Among 9 crystals of space group I-4m2, a crystal with an effective hole mass of 3.198 mₑ, within 0.100 mₑ, is sought. Each effective hole mass comes from an r2SCAN calculation in VASP 6.6.1, done one candidate after another. Each candidate's band gap, known from earlier calculations, is given in the following table.

\begin{tabular}{lr}
\hline
candidate & band gap (eV) \\
\hline
ZnCd2Se3 & 1.2 \\
Y2H2C & 0.6 \\
Pb4TeSeS2 & 0.4 \\
In2H2C & 0.8 \\
In2BP3 & 0.6 \\
Al2Ga3As5 & 1.5 \\
KGaF4 & 6.1 \\
AlIn2Sb2P & 0.6 \\
Al3Ga2In2As7 & 1.2 \\
\hline
\end{tabular}

Earlier results for crystals of space group I-4m2 show that those with a larger band gap mostly have a larger effective hole mass, and this guides the choice. The search begins with AlIn2Sb2P, which gives 0.122 mₑ. KGaF4 follows, as its band gap of 6.1 eV is larger and the last result was too low. The result is 3.794 mₑ. Too high. Next comes Al2Ga3As5, whose band gap is smaller at 1.5 eV, and it gives 0.182 mₑ. After three runs, no crystal matching the target of 3.198 mₑ was found. The results and the search rule place the required band gap between 1.5 eV and 6.1 eV. No remaining candidate lies in this interval. Closest so far: KGaF4, with 3.794 mₑ.